**Adjusting share of Sn replaced by Ge to reach a chosen lattice parameter c in SnO2 (rutile)**

The task was to determine at which share of Sn replaced by Ge SnO2 (rutile) has a lattice parameter c of 3.16 Å to within 0.02 Å. I answered it with SevenNet-l3i5 runs in SevenNet 0.13.0. My runs are restricted to a fixed set of settings, namely 0, 25, 50, 75 and 100 %.

The first run, at 100 %, gave 2.91 Å. Because the first result was too low at the extreme setting, only one side of the range is left to search. I took 75 % next and obtained 3.00 Å. The linear estimate from the two latest runs is 31 %. Taking the nearest setting, 25 %, I obtained 3.16 Å. The result lies within the tolerance of the target, so no further runs are needed.

Below I list the complete set of runs described so far, ordered as they were made.

```
share replaced (%)  c (Å)
100                  2.91
75                   3.00
25                   3.16
```